Which of 9 crystals of space group Pa-3 has a maximum zone-centre phonon frequency without LO shift of 869.87 cm⁻¹, within 10.00 cm⁻¹? The maximum zone-centre phonon frequency without LO shift is calculated with PBEsol in VASP, one candidate at a time. Known mean nearest-neighbour distance of the candidates, from earlier calculations, is listed below.

```
candidate  mean nearest-neighbour distance (Å)
CdTe2                                    2.838
NiAs2                                    2.369
GaAs                                     2.426
AlP                                      2.330
CdS2                                     2.278
CdSe2                                    2.518
NiSe2                                    2.416
CdO2                                     1.761
PtBi2                                    2.777
```

Earlier results for crystals of space group Pa-3 show that those with a larger mean nearest-neighbour distance mostly have a lower maximum zone-centre phonon frequency without LO shift. This guides the choice here.

The first candidate is AlP. Its maximum zone-centre phonon frequency without LO shift comes out at 424.86 cm⁻¹. To bring the value up, CdO2 follows, whose mean nearest-neighbour distance of 1.761 Å is smaller. Result: 865.20 cm⁻¹. This is the crystal that was sought, and the search ends.